Finding which of the 10 crystals of three elements has a band gap of 2.828 eV, within 0.070 eV, meant calculating the candidates one after the other, which I did with GLLB-SC in GPAW 26.7.0. Before these calculations, the structures were relaxed with r2SCAN.

I started from the known mean atomic mass of each candidate, listed in the table below.

| candidate | structure | mean atomic mass (u) |
|---|---|---|
| CaZn2P2 | P-3m1 | 46.56 |
| ZnBeTe2 | P3m1 | 82.40 |
| Ga3AlN4 | P3m1 | 36.52 |
| Sr2PbO4 | I4/mmm | 63.78 |
| Ga2AsP | R3m | 61.34 |
| SrGa2Te4 | Cccm | 105.35 |
| BaCd2P2 | P-3m1 | 84.82 |
| MgSnSe3 | R-3 | 75.99 |
| NaBiTe2 | I4_1/amd | 121.79 |
| Ge5SnN8 | R-3m | 42.42 |

Earlier results for crystals of three elements show that those with a higher mean atomic mass mostly have a smaller band gap, and I used this to guide the choice.

The search began with ZnBeTe2, at 2.729 eV.

Being too low, the result pointed to a crystal with a lower mean atomic mass. That was Sr2PbO4, at 63.78 u, with a result of 2.829 eV.

That matches 2.828 eV, so this crystal is the one the search was after.